### Finding the pressure that gives ZnCO3 (R-3c) a chosen minimum direct gap

This example asks at which pressure the minimum direct gap of ZnCO3 (R-3c) equals 6.965 eV, to within 0.009 eV. We answer it by calculations in GPAW with HSE06@PBE. Before these calculations, the structures had been relaxed with another method, PBEsol. Calculations are available only at the following settings: 0, 5, 10, 15 and 20 GPa.

The first run, at 0 GPa, gives 6.856 eV.

Since the first run already sat at one end of the range of settings and its value was too low, the remaining candidates all lie on one side of it. Of these, 10 GPa comes next, and it gives 7.014 eV.

A straight line through the last two runs reaches the target at about 6.9 GPa. The nearest available setting is 5 GPa, which gives 6.963 eV.

The search therefore ends after three runs, since the result is within the tolerance.

The following table gathers every run from this section, in the order in which it was performed.

| pressure (GPa) | minimum direct gap (eV) |
|---|---|
| 0 | 6.856 |
| 10 | 7.014 |
| 5 | 6.963 |